## Thickness of a film with (110) faces as a handle on the mean nearest-neighbour distance of NbC (rock salt)

So, for NbC (rock salt), we're looking for the thickness of a film with (110) faces where the mean nearest-neighbour distance comes out at 2.1082 Å, within 0.0030 Å. Each run is a PET-OMAD-S calculation in UPET. Here the choice is fixed in advance: a run is possible at 6.3, 7.9, 9.4 and 11 Å and at no other setting.

Our first run is at 7.9 Å, and it returns 2.1396 Å.

Since the value is above the target and one run doesn't show the direction, we add a second run at 9.4 Å, which gives 2.1537 Å.

Going that way made it worse, so we switch to 6.3 Å, on the other side, and get 2.1088 Å.

Here the result is inside the tolerance, and the search is done after three runs.